### Tuning the density of IrCS4 (P2_1/c) through the strain along [100] under uniaxial stress

Calculations with PET-MAD-S 1.6 in UPET 0.3.1 locate the strain along [100] under uniaxial stress at which the density of IrCS4 (P2_1/c) comes to 5.030 g/cm³, accepting a deviation of 0.005 g/cm³. We compute this quantity only at -1.5, -0.75, 0, +0.75 and +1.5 %.

A first calculation at 0 % gives 5.085 g/cm³.
With the current value too high, we turn to +1.5 %, because stretching a crystal usually lowers its density. This run yields 5.030 g/cm³.
The result meets the tolerance, and no further runs are needed.